A crystal with the wanted band gap among crystals that contain gallium

The task is to find, among 10 crystals that contain gallium, one whose band gap is 2.44 eV, within 0.10 eV. I calculate candidates one by one with vdW-DF-C09 in SIESTA.

The table below lists the volume per atom of each candidate from earlier calculations.

| candidate | structure | volume per atom (Å³) |
|---|---|---|
| LiGaGe | half-Heusler | 18.09 |
| LiMg2Ga | Heusler | 18.40 |
| Al2GaInO6 | P-3m1 | 10.44 |
| GaSe | P6_3mc | 24.83 |
| ZrGaIn7Se7 | P3m1 | 27.80 |
| YGa5N6 | Cm | 12.60 |
| AlGa3As2P2 | Cm | 22.01 |
| GaIn4As5 | I-4 | 27.67 |
| MgAlGaO4 | R3m | 10.50 |
| LuYGa2In4 | Pmm2 | 22.04 |

For crystals that contain gallium, earlier results show the band gap mostly falling as the volume per atom rises. I use this to pick the next candidate.

First comes GaIn4As5. Its band gap is 0.00 eV. Too low, so I move to a smaller volume per atom. YGa5N6 has 12.60 Å³ and comes out at 1.52 eV. That is too low, so I take a crystal with a smaller volume per atom next: Al2GaInO6, whose volume per atom is 10.44 Å³. It gives 2.47 eV. That is within the tolerance, so this is the crystal the search was for.